Aim: among 11 crystals that contain tantalum, find one with a Debye temperature of 434.3 K, within 9.0 K. Candidates are calculated one by one with SevenNet-0 in SevenNet. Volume per atom of each candidate, from earlier calculations:

| candidate | volume per atom (Å³) |
|---|---|
| TaNb3Co12 (Pmm2) | 12.1 |
| TaVIr2O8 (Cmm2) | 11.2 |
| ZrTiTaNiSi4 (Pm) | 15.7 |
| LiTaNbAgO6 (C2) | 13.6 |
| Mg4Ta2Se9 (P-3c1) | 23.5 |
| TaV2MoO8 (Cm) | 13.4 |
| ZrTaC2 (P4/mmm) | 12.1 |
| Zr2TaRuO8 (Imm2) | 12.5 |
| LuTa2AlO8 (Immm) | 11.8 |
| Y2TaP3O (Immm) | 20.3 |
| YScTaNbO8 (C2) | 12.0 |

Among crystals that contain tantalum, those with a larger volume per atom have mostly had a lower Debye temperature in earlier results. The choice follows this trend.

For Y2TaP3O, calculated first, the result is 315.1 K.

A smaller volume per atom should raise the result. Candidate ZrTiTaNiSi4 (15.7 Å³) gives 347.6 K.

Since the value is below the target, Zr2TaRuO8 follows, with its smaller volume per atom of 12.5 Å³. It gives 442.4 K.

That matches the target within tolerance. The search ends with this crystal.